Crystals that contain zinc: search for a prescribed volume per atom

From a set of 12 crystals that contain zinc, a crystal with a volume per atom of 21.26 Å³ is sought, with a tolerance of 0.40 Å³. The volume per atom is computed for one candidate at a time using PBEsol in VASP 6.6.1.

The table below gives the known mean atomic mass of every candidate.

<table>
<tr><th>candidate</th><th>mean atomic mass (u)</th></tr>
<tr><td>Zr6ZnPd (Pm-3)</td><td>89.9</td></tr>
<tr><td>Zn2HgPb (F-43m)</td><td>134.6</td></tr>
<tr><td>ZnSnPbS3 (I4mm)</td><td>81.2</td></tr>
<tr><td>Mg5ZnAl4N8 (P1)</td><td>22.6</td></tr>
<tr><td>ZnCd2WN4 (Pc)</td><td>66.3</td></tr>
<tr><td>Zn3Au (Fm-3m)</td><td>98.3</td></tr>
<tr><td>V2ZnCdO7 (C2)</td><td>35.6</td></tr>
<tr><td>Zn3CdSn2O8 (Pm)</td><td>48.1</td></tr>
<tr><td>Zn3Be2Se4S (R3m)</td><td>56.2</td></tr>
<tr><td>Zn3PtSiS2 (R-3m)</td><td>69.1</td></tr>
<tr><td>Zn2Be2SeS3 (P3m1)</td><td>40.5</td></tr>
<tr><td>ZnCdCuO3 (P3m1)</td><td>48.2</td></tr>
</table>

For crystals that contain zinc, previous results indicate that the volume per atom is mostly larger where the mean atomic mass is higher. The next candidate is chosen on this basis.

The first calculation is carried out for Zn3Be2Se4S and yields a volume per atom of 19.63 Å³. Being below the target, this result points to a crystal with a higher mean atomic mass. ZnCd2WN4, whose mean atomic mass is 66.3 u, gives 14.05 Å³. For ZnCd2WN4, the value departs from the target rather than approaching it. This indicates that other factors besides the mean atomic mass play a role. The search goes on. Being below the target, this result points to a crystal with a higher mean atomic mass. Zn2HgPb, whose mean atomic mass is 134.6 u, gives 21.40 Å³. This crystal is therefore the one sought, and the search ends after three runs.